Here the question is which of 9 crystals of space group Fm-3m gives an effective hole mass of 2.354 mₑ. A deviation of 0.080 mₑ is allowed. The effective hole mass is calculated candidate by candidate, using LAK in VASP. The structures came from an earlier relaxation. That relaxation used r2SCAN. For each candidate, the band gap has already been calculated. The values are collected below.

\begin{tabular}{lr}
\hline
candidate & band gap (eV) \\
\hline
Cs2AgSbBr6 & 1.3 \\
Li2AgSbBr6 & 1.2 \\
K3MoBr6 & 2.7 \\
Rb2AgSbBr6 & 1.3 \\
K2AuSbCl6 & 0.6 \\
Na2AgSbBr6 & 1.2 \\
K2ScAuCl6 & 2.5 \\
K2AgSbBr6 & 1.3 \\
K3MoI6 & 2.3 \\
\hline
\end{tabular}

The choice is guided by earlier results. In crystals of space group Fm-3m, the band gap and the effective hole mass mostly rise together. A larger band gap points to a larger effective hole mass. The search begins with Na2AgSbBr6. The effective hole mass is 0.327 mₑ. The value is too low. The next crystal, K3MoBr6, has a larger band gap: 2.7 eV. It gives 2.355 mₑ. This crystal meets the target of 2.354 mₑ. The search is complete.